For SbSeI (Pnma), the share of Se replaced by S is to be found at which the formation energy equals -0.4926 eV/atom within 0.0030 eV/atom. Runs are made with PBE+D3(BJ) in VASP 6.6.1. Only the settings 0, 25, 50, 75 and 100 % can be used for runs.

The search is begun at 50 %, where -0.5049 eV/atom is found.

This is too low. Since one run does not show which direction to take, a second run is made at 100 %, giving -0.5413 eV/atom.

A straight line through the last two runs reaches the target at about 33 %. The nearest available setting, 25 %, gives -0.4910 eV/atom.

The result agrees with the target, -0.4926 eV/atom, to within the tolerance. The search is therefore stopped.